The question is which of 14 crystals of four elements has a phonon-limited hole mobility at 300 K of 953 cm²/(V s), within 40 cm²/(V s). The phonon-limited hole mobility at 300 K is calculated with r2SCAN in VASP, one candidate at a time. Mobilities combine HSE06 bands (VASP) with GGA electron–phonon couplings (Quantum ESPRESSO). Previous calculations have already provided the band gap of all candidates, as shown here:

| candidate | structure | band gap (eV) |
|---|---|---|
| ZnAlAsSe | R3m | 2.00 |
| HfTiN2O | I4mm | 1.40 |
| AlGaBP3 | P3m1 | 1.28 |
| BeCdSeS | Pmm2 | 2.03 |
| Al2InAsP2 | P3m1 | 1.70 |
| GaBPN | Pmc2_1 | 0.77 |
| ZnCdSeS | Pmm2 | 1.46 |
| InSiCN | P3m1 | 1.93 |
| AlGaInP3 | P3m1 | 1.51 |
| MgZrInIr | F-43m | 0.88 |
| Al2GaBiAs2 | I-4m2 | 0.70 |
| AlB2SbP2 | P3m1 | 0.58 |
| Al2GaInN4 | Amm2 | 2.13 |
| Al2GaSbP2 | Imm2 | 1.08 |

Among crystals of four elements, a larger band gap has mostly gone together with a lower phonon-limited hole mobility at 300 K in earlier results, and we can use that to pick candidates.

The first candidate is MgZrInIr, and its phonon-limited hole mobility at 300 K comes out at 93 cm²/(V s).

To bring the value up, the next candidate needs a smaller band gap. That is AlB2SbP2, with 0.58 eV, which gives 964 cm²/(V s).

So this crystal is the one, found after two runs.